## Determination of the biaxial strain in the (0001) plane at which Al2AsP (P3m1) attains a specified band gap

At which biaxial strain in the (0001) plane does the band gap of Al2AsP (P3m1) come to 1.255 eV, to within 0.008 eV? This is answered here by PBEsol calculations using VASP. The available settings are restricted to -0.75, 0, +0.75 and +1.5 %.

At 0 %, a value of 1.198 eV is obtained. This is too low. Since one run does not show which direction to take, a second run is made at -0.75 %, giving 1.129 eV. A linear estimate from the last two results places the target near +0.62 %. The closest setting available is +0.75 %, which yields 1.255 eV. The result agrees with the target, 1.255 eV, to within the tolerance. The search is therefore stopped.